## Search over biaxial strain in the (001) plane for a chosen in-plane stress in FeNiB2 (Amm2)

The aim is to find the biaxial strain in the (001) plane at which the in-plane stress of FeNiB2 (Amm2) reaches 4.471 GPa, to within 0.900 GPa. The in-plane stress is calculated with MACE-MPA-0 in MACE 0.3.16. Calculations are available only at the following settings: -2.4, -1.2, +1.2 and +2.4 %.

At +2.4 %, the first run yields 8.064 GPa.

It is known that more stretching needs more tensile stress. With the current value too high, the next run therefore uses +1.2 % and returns 4.325 GPa.

The result agrees with the target of 4.471 GPa within the tolerance, so the search stops here.